Search over pressure for a given band gap in CdTe (zinc blende)

Calculations with GLLB-SC in GPAW serve to determine the pressure at which CdTe (zinc blende) reaches a band gap of 1.547 eV, within 0.020 eV. PBEsol was used beforehand to relax the crystal structures. The accessible settings are limited to 0, 1, 2 and 4 GPa, and no intermediate values can be run.

A first run at 0 GPa yields 1.450 eV. Because the opening run used the extreme setting and fell short of the target, the remaining options all lie on one side of it. Next in line is 2 GPa, with a result of 1.621 eV. Drawing a straight line through the last two results points to about 1.1 GPa. At 1 GPa, the nearest setting available, the result is 1.539 eV. Here the result falls within the tolerance, which concludes the search.